# Selection among crystals that contain gallium by Debye temperature

Which of 9 crystals that contain gallium has a Debye temperature of 153 K, within 10 K? The Debye temperature is calculated with SevenNet-0 in SevenNet, one candidate at a time. The mean nearest-neighbour distance of each candidate is known from earlier calculations and is listed below.

```
candidate	structure	mean nearest-neighbour distance (Å)
Sc2GaInO6	Cm	1.97
V2MnGa2Ni3	Pn-3m	2.50
AlGaCdS4	I-4	2.32
Sc2GaSbTe5Se	Pm	2.81
AlGa2In3N6	Cm	2.02
Y2Al2GaInN6	P1	2.00
Ga4As3P	P-43m	2.44
LuGaAg2O4	C2/m	2.08
AlGa2F9	P-3m1	1.86
```

For crystals that contain gallium, earlier results suggest that a larger mean nearest-neighbour distance usually comes with a lower Debye temperature, so the choice follows that trend.

The search begins with AlGaCdS4, and the result is 275 K. This is too high, so a crystal with a larger mean nearest-neighbour distance is taken next: V2MnGa2Ni3, with 2.50 Å. It gives 151 K. The search ends here after two runs: this crystal meets the target.